At which biaxial strain in the (001) plane does the effective electron mass of ZrHfTi2O8 (P-1) reach 0.97 mₑ, within 0.01 mₑ? We answer this with calculations using PBE in CP2K 2026.2. The available settings are -2, -1, 0 and +1 %, and runs can only be done at these values.

The calculation at 0 % comes first and gives 1.03 mₑ.

We are above the target, and one run is not enough to know the direction. So the next run is at -1 %, and it gives 0.99 mₑ.

That was the right direction, but we are still short of the target. Going on to -2 % gives 0.96 mₑ.

That is close enough to the target of 0.97 mₑ, so the search stops here after three runs.